We want the lattice parameter c of Li3Sb (I4/mmm) to come to 6.283 Å, within 0.030 Å, by changing the share of Sb replaced by As. Calculations with PBEsol in VASP show when it does. Keep in mind that runs can be done at 0, 33.3, 66.7 and 100 % and nowhere in between.

Start with 66.7 %: the result is 6.211 Å. The result lies below the target. A second run at 33.3 % shows which way to go: it gives 6.342 Å. Here the search ends without a match. The results for 33.3 % and 66.7 % bracket 6.283 Å, but neither is close enough. The best available is 33.3 %, giving 6.342 Å. Straight-line interpolation puts the target at about 48 %.